The question addressed here is which of 8 crystals of 5 elements has a formation energy of -2.48 eV/atom, within 0.07 eV/atom. The formation energy is calculated for one candidate at a time with PBEsol in VASP 6.6.1.

Earlier calculations provide the volume per atom of each candidate, as listed in the following table.

| candidate | structure | volume per atom (Å³) |
|---|---|---|
| Sr2Fe2S2OF2 | I4/mmm | 15.283 |
| SnPb3TeSe2S | Fmm2 | 28.466 |
| TaNb2VAs2P2 | Pmm2 | 15.702 |
| SrCa3Ti2Pb2O12 | P-4 | 12.638 |
| Zn2Cu4GeSnSe8 | Amm2 | 22.103 |
| Mg3CdHgSe4S | Pm | 26.362 |
| CdAg2HgAs2S6 | P1 | 21.447 |
| Si2Ge3SnPbC | Pmm2 | 22.138 |

Among crystals of 5 elements, previous calculations indicate that a larger volume per atom generally accompanies a higher formation energy. The search is directed accordingly.

1. The search begins with Zn2Cu4GeSnSe8, for which the calculation gives -0.35 eV/atom.
2. Since the value exceeds the target, the search turns to a crystal with a smaller volume per atom, namely SrCa3Ti2Pb2O12 (12.638 Å³). The result is -2.48 eV/atom.

The value lies within the tolerance of the target, and the crystal sought has been identified after two runs.